## Finding the biaxial strain in the (0001) plane that gives CoNiRuSi6 (P3m1) a chosen density

We want to find the biaxial strain in the (0001) plane at which CoNiRuSi6 (P3m1) has a density of 5.35 g/cm³, give or take 0.01 g/cm³. To find it, we run LDA calculations in Quantum ESPRESSO 7.5. The available settings are limited to -1.5, -0.75, 0, +0.75 and +1.5 %.

Starting at 0 %, the result is 5.45 g/cm³.

Our current value is too high, and stretching a crystal usually lowers its density. The search therefore moves to +1.5 %, which gives 5.35 g/cm³. This is close enough to the target, and no further runs are needed.